**Screening crystals of three elements for a set value of minimum direct gap**

This search runs through 11 crystals of three elements to find a minimum direct gap of 0.570 eV, allowing 0.080 eV. Calculations with vdW-DF-cx in Quantum ESPRESSO 7.5 are done for one crystal at a time. Prior to the calculations, each structure was relaxed using rev-vdW-DF2.

The mean atomic mass of each candidate is already known and is listed below.

```
candidate  structure  mean atomic mass (u)
CdPb5S6         Cmm2                   112
Ca3SnI8         P3m1                   105
WMo3Te8        P-6m2                   124
PbIBr            R3m                   138
Ge4Se3S           Pm                    70
W3MoTe8        P-6m2                   139
Ca3SnCl8        P3m1                    44
TiGeO3           R-3                    34
GeBi2Te4        R-3m                   143
Ca3SnBr8        P3m1                    73
W3MoSe8         Pmm2                   107
```

In earlier results for crystals of three elements, the mean atomic mass and the minimum direct gap mostly move in opposite directions: a higher mean atomic mass comes with a smaller minimum direct gap. The search uses this. The first candidate is WMo3Te8. Its minimum direct gap comes out as 0.959 eV. The value lies above the target. Next comes GeBi2Te4, which has a higher mean atomic mass, namely 143 u, and gives 0.518 eV. The result matches the target of 0.570 eV within the tolerance. This crystal is the one looked for.